Goal of this search: a volume per atom of 13.99 Å³ for TiSi2 (Cmcm), with a tolerance of 0.01 Å³. The setting varied is strain along [010] under uniaxial stress. Calculations use PBEsol in VASP 6.6.1. Each run must use one of the listed settings. These are -1.5, -0.75, 0, +0.75 and +1.5 %.

First try: 0 %. This gives 13.91 Å³. Here the result is too low. It is known that stretching a crystal usually gives it more volume. Following this, we try +1.5 %. It yields 14.06 Å³.

A straight line through the last two runs reaches the target near +0.80 %. The closest available setting is +0.75 %. It gives 13.98 Å³. It meets the tolerance. In total the search took three runs.